### Screening crystals that contain titanium for a target volume per atom

Calculations with rev-vdW-DF2 in Quantum ESPRESSO 7.5 are carried out on 9 crystals that contain titanium, one at a time, to find one with a volume per atom of 25.848 Å³, within 0.400 Å³. For all candidates, the mean atomic mass is available in advance. The values are as follows.

| candidate | structure | mean atomic mass (u) |
|---|---|---|
| Hf3TiTe6Se2 | P3m1 | 125.6 |
| TiTaSe4 | P-3m1 | 90.8 |
| TiGeO4 | P-4m2 | 30.7 |
| TiMo4Te6Se4 | P3m1 | 100.9 |
| Zr2TiWSe8 | C2/m | 87.2 |
| ZrTiTe4 | P2/m | 108.2 |
| TiTaS4 | P-3m1 | 59.5 |
| TiWTe4 | P-6m2 | 123.7 |
| TiTaTe4 | P-3m1 | 123.2 |

Previous calculations on crystals that contain titanium show a tendency for the volume per atom to be larger when the mean atomic mass is higher. This tendency informs the choice of the next candidate.

The first candidate is ZrTiTe4, whose volume per atom comes out as 28.296 Å³. As the result is too high, a candidate with a lower mean atomic mass is taken next. For TiTaSe4 (90.8 u), the calculation gives 21.737 Å³. The straight line through the two latest results reaches the target at a mean atomic mass near 101.7 u. TiMo4Te6Se4, whose mean atomic mass of 100.9 u is the closest among those left, gives 23.596 Å³. No candidate remains to be evaluated within the expected interval. The results obtained and the selection rule place the mean atomic mass of the wanted crystal between 100.9 u and 108.2 u, and no untried candidate lies there. The nearest value found was 23.596 Å³, for TiMo4Te6Se4.